## Setting pressure to reach a chosen mean nearest-neighbour distance in Al2O3 (R-3c)

The aim is to find the pressure at which Al2O3 (R-3c) attains a mean nearest-neighbour distance of 1.8106 Å (tolerance 0.0006 Å). Calculations with rigid-ion Morse in LAMMPS 22 Jul 2025 are used to answer this. Results can be obtained at 0, 1.5, 3, 4.5 and 6 GPa. Intermediate or additional settings are not available.

Starting at 0 GPa, the value obtained is 1.8163 Å. At this stage the result is too high. It is known that pressure usually brings the atoms closer together. The search therefore moves to 3 GPa, where the value is 1.8105 Å. The value is sufficiently close to the target of 1.8106 Å, and the search is complete after two runs. An interpolation between the runs places the exact value of 1.8106 Å at approximately 2.95 GPa.